The aim is a minimum direct gap of 1.78 eV for AlIn2P3 (P3m1), within 0.01 eV, by changing the strain along [0001] under uniaxial stress. Each setting was calculated with HSE06, using VASP. For the crystal structures, a relaxation with another method, PBE, was done first. Keep in mind that we can only run the calculations at -1.6, -0.8, 0, +0.8 and +1.6 %, so the answer has to be one of those settings.

Starting at 0 %, the value is 1.90 eV. That is too high, and one run alone does not tell which way to go, so the second run is at +1.6 %. It gives 1.77 eV. That is within the tolerance, so the search stops here.